**Locating the strain along [100] under uniaxial stress at which NiAuSn (I4/mmm) reaches a target density**

The question here is at which strain along [100] under uniaxial stress the density of NiAuSn (I4/mmm) reaches 11.67 g/cm³, within 0.01 g/cm³. We answer it with SevenNet-0 calculations in SevenNet 0.13.0. Keep in mind that calculations can be run only at -1.5, -0.75, 0, +0.75 and +1.5 %, so the answer has to be one of these settings.

The search begins at 0 %, with a result of 11.61 g/cm³. The result so far is too low, and stretching a crystal usually lowers its density. On that basis the search continues with -0.75 %, which returns 11.64 g/cm³. The last two points, joined by a straight line, suggest about -1.50 %. We take the nearest available setting, -1.5 %, which gives 11.67 g/cm³. This is within the tolerance, so the search ends here.

All runs from this section are summarised below, listed in the order in which they were done.

| strain (%) | density (g/cm³) |
|---|---|
| 0 | 11.61 |
| -0.75 | 11.64 |
| -1.5 | 11.67 |